Finding the biaxial strain in the (110) plane at which InBi (zinc blende) has the wanted mean nearest-neighbour distance

At which biaxial strain in the (110) plane does InBi (zinc blende) reach a mean nearest-neighbour distance of 2.9155 Å, within 0.0010 Å? We settle this with PBEsol calculations done in GPAW 26.7.0. The setup allows runs at 0, +1, +2 and +3 % only, and nothing in between.

Our first calculation was done at 0 %. It gives 2.9021 Å. Our current value was too low. Physics helps here: stretching a crystal usually moves its atoms apart. That fixes the side of the next setting, +2 %, and the run there gave 2.9160 Å. This result is inside the tolerance, so the search is complete. Interpolated between the calculated points, the value 2.9155 Å is reached at roughly +1.93 %.